This search concerns WSi2 (I4/mmm). We want the biaxial strain in the (001) plane at which its strain normal to the plane is -0.273 %, within 0.030 %. All runs use PBEsol in GPAW. The available settings are -1, -0.5, +0.5 and +1 %. No other values can be used.

The search starts at -1 %, with a result of 0.374 %. The value so far is too high. Since a crystal that is stretched in a plane usually gets thinner across it, we move to -0.5 %. It gives 0.184 %. From the last two runs, a straight line points to about +0.70 %. We use +0.5 %, the nearest available setting. The result is -0.173 %. A straight line through the last two points crosses the target near +0.78 %. The closest setting we can run is +1 %. It gives -0.340 %. No setting meets the tolerance. The neighbouring settings +0.5 % and +1 % give results on either side of -0.273 %. The better of the two is +1 %, at -0.340 %. Linear interpolation puts the target near +0.80 %.

Here are all the runs, listed in the order in which they were done.

| strain (%) | normal strain (%) |
|---|---|
| -1 | 0.374 |
| -0.5 | 0.184 |
| 0.5 | -0.173 |
| 1 | -0.340 |